We want to find, among 13 crystals that contain germanium, one with a maximum zone-centre phonon frequency without LO shift of 699.52 cm⁻¹, give or take 30.00 cm⁻¹. I calculate the maximum zone-centre phonon frequency without LO shift with PBEsol in the unnamed plane-wave code for one candidate after the other. We already have the mean nearest-neighbour distance of each candidate from earlier calculations. I have listed them here:

| candidate | structure | mean nearest-neighbour distance (Å) |
|---|---|---|
| NiPd2IrGe2 | P4/nmm | 2.418 |
| MgSc2GeO6 | P2_1/c | 1.939 |
| GeO2 | P6_222 | 1.738 |
| Pd4SiGe | P4/mmm | 2.458 |
| ZrTiGe | R3m | 2.543 |
| HfSi2Ge3 | I-4m2 | 2.443 |
| AlNi4Ge3 | Im-3m | 2.513 |
| ScGaSiGeO7 | P1 | 1.749 |
| VRuGe | P-6m2 | 2.520 |
| Pt5Si3Ge2 | P4/mmm | 2.600 |
| HfNbGe2 | P4/mmm | 2.639 |
| TaWSi2Ge2 | P4mm | 2.660 |
| CdCu2GeTe4 | I-42m | 2.587 |

What helps here is that, for crystals that contain germanium, earlier results show a larger mean nearest-neighbour distance mostly going with a lower maximum zone-centre phonon frequency without LO shift. I picked candidates on that basis. Starting with TaWSi2Ge2, the result was 357.75 cm⁻¹. The result lies below the target. The next candidate was NiPd2IrGe2, with a smaller mean nearest-neighbour distance of 2.418 Å, and it gave 290.12 cm⁻¹. With NiPd2IrGe2, the result went the wrong way, which shows that the mean nearest-neighbour distance doesn't decide everything. I continued the search. Since the result is below the target, I moved to a smaller mean nearest-neighbour distance and took MgSc2GeO6 (1.939 Å), which gave 690.67 cm⁻¹. With 690.67 cm⁻¹, MgSc2GeO6 meets the target of 699.52 cm⁻¹. In all, this took three runs.